We look for the biaxial strain in its plane that brings the mean nearest-neighbour distance of PbO (single layer) to 2.3415 Å, to within 0.0020 Å, with PBE calculations run in VASP. Calculations are limited to the settings -2, -1, 0, +1 and +2 %.

At 0 %, the first result is 2.3519 Å.

The value so far is too high. Since stretching a crystal usually moves its atoms apart, the next setting is -1 %, which gives 2.3424 Å.

The result is close enough to 2.3415 Å, and the search ends here.